The task here is to find the share of Bi replaced by Sb at which Bi (R-3m) has a density of 8.6 g/cm³, allowing 0.2 g/cm³ either way. The calculations use LDA in CP2K 2026.2. The settings at which I am able to carry out runs are 0, 12.5, 50, 87.5 and 100 %.

My first run is at 12.5 %. The result is 9.8 g/cm³.

That is too high, and a single run does not tell me which way to go, so I make a second run at 50 %. It gives 8.6 g/cm³. With this I have reached 8.6 g/cm³ within the tolerance, after two runs in all.